### Sb2Te2Se (R-3m): finding the right biaxial strain in the (0001) plane for a target in-plane stress

Task: tune the biaxial strain in the (0001) plane until Sb2Te2Se (R-3m) has an in-plane stress of -0.70 GPa, within 0.10 GPa. All runs are PBE+D3(BJ) in Quantum ESPRESSO. The available settings are limited to -1.6, -0.8, +0.8 and +1.6 %, and the answer must be sought among these.

We started at +0.8 % and got 0.65 GPa.

-1.6 % is the next setting to try, since the current value is too high and more stretching needs more tensile stress. It comes out at -1.33 GPa.

A straight line through the last two runs hits the target at about -0.84 %. The nearest available setting is -0.8 %, which gives -0.64 GPa.

Close enough to -0.70 GPa, so we're done.